### Transverse strain of Cd6HgTe7 (R3m) as a function of strain along [0001] under uniaxial stress

We want the strain along [0001] under uniaxial stress at which Cd6HgTe7 (R3m) has a transverse strain of 0.826 %, with a tolerance of 0.080 %. Each run is a PET-OMat-S calculation in UPET 0.3.1. Only the following settings can be used in a run: -3, -1.5, +1.5 and +3 %.

Starting at -1.5 %, the calculation gives 0.394 %. The next run uses -3 % and gives 0.798 %. This choice follows from two facts: the value so far is too low, and a crystal that is stretched in one direction usually shrinks across it. This result is within the tolerance, and the search ends after two runs.